Aim: find the pressure at which Cu2ClF (P4/mmm) has a lattice parameter c of 4.4605 Å, within 0.0006 Å. The runs use PBEsol in VASP. Runs can only be done at 0, 2, 4 and 8 GPa. Nothing in between is available.

Starting at 0 GPa, the result is 4.4619 Å.

Because pressure usually shortens the lattice parameters, and the current value is too high, 2 GPa is the setting to try next. It gives 4.4605 Å.

That is near enough to 4.4605 Å. Search finished after two runs.